The minimum direct gap of La2MgSiO6 (R-3) is to be brought to 3.97 eV, within 0.03 eV, by choosing the biaxial strain in the (0001) plane. The calculations use Quantum ESPRESSO with vdW-DF3-opt1. The structures entering these calculations are those obtained earlier by relaxation with HSE06. Calculations can be done at -3.6, -2.4, -1.2 and 0 % and at no other setting.

At 0 %, the first run gives 4.26 eV. A value that is too high at the outermost setting leaves a single direction open. The search therefore continues with -1.2 % and obtains 4.18 eV. A straight line through the two latest results crosses the target near -4.3 %. The closest available setting is -3.6 %, and it yields 3.70 eV. A linear estimate from the last two runs puts the target at about -2.2 %. The nearest available setting, -2.4 %, gives 3.98 eV. With 3.98 eV at -2.4 %, the target of 3.97 eV is met after four runs.